Using HSE06@PBE in GPAW 26.7.0, we calculate the ionisation energy of 10 films that contain potassium one by one until one reaches 6.89 eV within 0.20 eV. A relaxation with r2SCAN precedes these calculations and fixes the structures. The table below lists the band gap of every candidate from earlier calculations.

```
candidate      crystal structure    film  band gap (eV)
K2S(111)            antifluorite  17.0 Å           2.97
K2NaAlF6(110)              Fm-3m   5.7 Å           7.42
KIO3(11-20)                  R3m   6.2 Å           4.78
K2SiF6(110)                Fm-3m   5.7 Å           8.90
KHgSe(001)                  C2/m   7.2 Å           1.50
KSb2(010)                   C2/m   6.3 Å           0.15
KSeCN(010)                  Pbcm  10.0 Å           4.60
KAgBr2(10-10)              P-3m1  11.0 Å           3.42
K2PtC2(11-20)              P-3m1   7.8 Å           1.16
KBiS2(11-20)                R-3m   8.3 Å           2.72
```

Earlier work on films that contain potassium shows the ionisation energy mostly rising together with the band gap, so candidates with a larger band gap are expected to have a higher ionisation energy.

For KBiS2(11-20), the first candidate, we obtain an ionisation energy of 4.86 eV.

The result falls short of the target. We therefore pick KIO3(11-20), whose band gap is larger at 4.78 eV, and obtain 7.13 eV.

A linear estimate from the last two results suggests a band gap of about 4.56 eV. Among those left, KSeCN(010) is nearest, at 4.60 eV. Its result is 6.22 eV.

After three runs, the search ends without a match. The results so far and the search rule place the band gap of the wanted crystal between 4.60 eV and 4.78 eV, yet none of the untried candidates falls in that range. The closest result belongs to KIO3(11-20), at 7.13 eV.